Among 10 crystals that contain cadmium, we look for one whose mean nearest-neighbour distance is 2.896 Å, to within 0.030 Å. Each candidate is calculated in turn with SCAN, using GPAW. The mean atomic mass is already known for all candidates. It is listed in the following table.

| candidate | structure | mean atomic mass (u) |
|---|---|---|
| CdO | rock salt | 64.2 |
| Cd2TeS | P3m1 | 96.1 |
| CdAu | CsCl type | 154.7 |
| Mg3CdS4 | P-43m | 39.2 |
| ZnCd3S4 | P-43m | 66.4 |
| CaCd | CsCl type | 76.2 |
| ZnCdSn2O6 | R3 | 51.1 |
| ZnCdSe2 | P3m1 | 83.9 |
| MgZn2CdO4 | Pm | 41.4 |
| CdS | zinc blende | 72.2 |

Earlier results for crystals that contain cadmium show that those with a higher mean atomic mass mostly have a larger mean nearest-neighbour distance. This guides the choice of the next candidate. The search starts with ZnCd3S4. Its mean nearest-neighbour distance is 2.414 Å. Since the value is too low, the next candidate is ZnCdSe2, with a higher mean atomic mass of 83.9 u. Its result is 2.497 Å. Too low. Following the rule of thumb, we choose Cd2TeS, whose mean atomic mass of 96.1 u is higher, and find 2.611 Å. To bring the value up, we move to a higher mean atomic mass and take CdAu, at 154.7 u. The calculation gives 2.887 Å. This crystal is therefore the one we were looking for.